**Finding the biaxial strain in the (0001) plane that gives AlGaInAs3 (P3m1) a chosen mean nearest-neighbour distance**

My aim was to find the biaxial strain in the (0001) plane for which the mean nearest-neighbour distance of AlGaInAs3 (P3m1) comes to 2.47 Å with an accuracy of 0.01 Å. I did this with MACE-MPA-0 in MACE. My calculations are limited to the settings -4.5, -3, -1.5 and 0 %.

For a starting point I chose -1.5 %. This gave 2.50 Å. Because stretching a crystal usually moves its atoms apart, and my value was too high, I tried -4.5 % next and obtained 2.47 Å. Since this lies within the tolerance, I took it as the final result and stopped.